This section describes a search among 13 crystals that contain nitrogen for a band gap of 3.3 eV, allowing 0.1 eV. Candidates are calculated one at a time with LDA in GPAW. The crystal structures used here had been relaxed beforehand with PBEsol. The table below gives the mean atomic mass of each candidate, which is known beforehand.

| candidate | structure | mean atomic mass (u) |
|---|---|---|
| ZrSi5N8 | I-4 | 25 |
| Y2Sc2AlInN6 | P2/m | 41 |
| SiGe5N8 | Pm | 36 |
| Sc2AlGa3P3N3 | Cm | 38 |
| YScAlInN4 | Pmm2 | 41 |
| WN | WC type | 99 |
| RbTiCuN2 | P-4m2 | 45 |
| Ga2AsN | Pm | 57 |
| ZrSi5N8 | R-3m | 25 |
| GaAl3N4 | P6_3mc | 26 |
| GaAlN2 | F-43m | 31 |
| ZrHfCN | P3m1 | 74 |
| Al3Ga2InN6 | P3m1 | 35 |

Among crystals that contain nitrogen, a higher mean atomic mass mostly goes with a smaller band gap, as earlier results show. This tells us which candidates to try first.

1. The search opens with Sc2AlGa3P3N3, which gives 1.3 eV.
2. Too low. Following the rule of thumb, we move to a lower mean atomic mass and calculate ZrSi5N8 (I-4) (25 u), which gives 3.3 eV.

This crystal therefore meets the target of 3.3 eV within the tolerance, and the search ends after two runs.